We ask which of 10 crystals of space group R3m has an effective electron mass of 0.42 mₑ, within 0.01 mₑ. We compute the effective electron mass for one candidate at a time with LDA in VASP.

Previous calculations provide the minimum direct gap for all candidates. The table below collects them.

| candidate | minimum direct gap (eV) |
|---|---|
| Al3Ga2Sb5 | 0.6 |
| Ga3In2As3P2 | 0.4 |
| MgHgS2 | 0.7 |
| ScZnAlO4 | 3.3 |
| Al3Ga2P5 | 1.9 |
| Mg3Cd5Te6Se2 | 0.5 |
| GaInCdO4 | 0.7 |
| CdPbSe2 | 1.5 |
| MoAsBr | 0.8 |
| Al2Ga2In3P7 | 0.9 |

Earlier results for crystals of space group R3m show that a larger minimum direct gap mostly goes with a larger effective electron mass. This trend guides the choice of candidates.

Al3Ga2Sb5 is calculated first. The result is 0.05 mₑ. The value lies below the target, so we move to a larger minimum direct gap. ScZnAlO4 has 3.3 eV and gives 0.42 mₑ. The target, 0.42 mₑ, is thus met by this crystal. In total the search took two runs.